## Pressure and the lattice parameter c of Hf2TeSe2S (P3m1)

The aim is to find the pressure at which the lattice parameter c of Hf2TeSe2S (P3m1) reaches 12.1801 Å, within 0.0100 Å. Calculations with rev-vdW-DF2 in CP2K are used to answer this. Because the runs were restricted to 0, 0.5, 1, 1.5 and 2 GPa, intermediate settings are not considered here.

Starting at 0 GPa, the calculation returns 12.4866 Å.

Given that pressure usually shortens the lattice parameters, and that the present value is too high, the setting 0.5 GPa follows. Its result is 12.3758 Å.

The last two runs, joined by a straight line, point to roughly 1.38 GPa. Since 1.5 GPa is the nearest setting available, it is calculated next and gives 12.2048 Å.

Further along in the same direction, at 2 GPa, the calculation gives 12.1368 Å, as the previous step was too short.

The target 12.1801 Å falls between the results for 1.5 GPa and 2 GPa, which are adjacent settings. Both miss the tolerance. Closest: 1.5 GPa, at 12.2048 Å. A straight line between the two results crosses the target near 1.68 GPa.